Which of 15 crystals of four elements has a maximum zone-centre phonon frequency without LO shift of 671 cm⁻¹, within 20 cm⁻¹? The maximum zone-centre phonon frequency without LO shift is calculated for one candidate at a time, with MACE-MPA-0 in MACE.

Earlier calculations provide the mean nearest-neighbour distance of every candidate. The values are shown below.

| candidate | mean nearest-neighbour distance (Å) |
|---|---|
| Sr2SnPbO6 (Fm-3m) | 2.25 |
| TaNbAl2O8 (Pnc2) | 1.91 |
| RbLiTa2O6 (Pmm2) | 2.04 |
| MgSc2ZrO6 (P2_1/c) | 2.06 |
| ScAlIn2O6 (P-6m2) | 2.02 |
| Hf2Ti2WN5 (Imm2) | 2.17 |
| Zr2TiVSi8 (P2) | 2.54 |
| YSc6AlN8 (Pmm2) | 2.22 |
| Al3In3Sb4N2 (P3m1) | 2.41 |
| HfV5CN5 (P3m1) | 2.11 |
| La2Al4Ag3Pd3 (Amm2) | 2.74 |
| Ba4Sn5PbO15 (P4/mmm) | 2.25 |
| Zr2TiNbSi8 (Pmm2) | 2.54 |
| PdPtRu2Si2 (P-6m2) | 2.51 |
| CaTi2PbO6 (I-42m) | 2.10 |

In the earlier results for crystals of four elements, the maximum zone-centre phonon frequency without LO shift was mostly lower for crystals whose mean nearest-neighbour distance is larger. This trend guided the order in which candidates were examined.

1. The calculation for the first candidate, YSc6AlN8, yields 641 cm⁻¹.
2. Since the value is too low, a candidate with a smaller mean nearest-neighbour distance is chosen. Hf2Ti2WN5 (2.17 Å) gives 528 cm⁻¹.
3. With Hf2Ti2WN5, the search moves away from the target, contrary to the rule of thumb. The mean nearest-neighbour distance is therefore not decisive on its own. The search is continued. A crystal with a smaller mean nearest-neighbour distance is required, as the last value is too low. ScAlIn2O6, whose mean nearest-neighbour distance is 2.02 Å, yields 709 cm⁻¹.
4. A straight line through the last two results puts the target at a mean nearest-neighbour distance of about 2.05 Å. Of the remaining candidates, RbLiTa2O6 comes closest with 2.04 Å, and it gives 826 cm⁻¹.
5. Against expectation, RbLiTa2O6 gives a value further from the target. The mean nearest-neighbour distance thus does not account for everything, and further candidates are calculated. With the result too high, HfV5CN5 is taken next, as its mean nearest-neighbour distance of 2.11 Å is larger. It gives 494 cm⁻¹.
6. The straight line through the two latest results indicates a mean nearest-neighbour distance of about 2.07 Å. Among those left, MgSc2ZrO6, at 2.06 Å, is nearest. It yields 672 cm⁻¹.

The target 671 cm⁻¹ is thereby met, so this crystal was taken as the one looked for.